**Shear strain between [010] and [100] required for a chosen band gap in Si4GeSn2C5 (Cm)**

Using the unnamed code at the r2SCAN+rVV10 level, we searched for the shear strain between [010] and [100] giving Si4GeSn2C5 (Cm) a band gap of 0.184 eV, within 0.003 eV. Before the calculations, the structures were relaxed using r2SCAN. Only 0, +2.25, +4.5 and +6.75 % can be used as settings for the runs.

The first run, at +6.75 %, gives 0.259 eV. Starting from an extreme setting gave a value above the target. That leaves only the settings on one side, and +2.25 % comes next, at 0.189 eV. That step went the right way but not far enough, so we moved on to 0 %, which gives 0.174 eV. The target of 0.184 eV is bracketed by 0 % and +2.25 %, which sit next to each other among the settings. Neither result is within the tolerance. +2.25 % is the nearer, at 0.189 eV, and a straight line between the two reaches the target at about +1.5 %.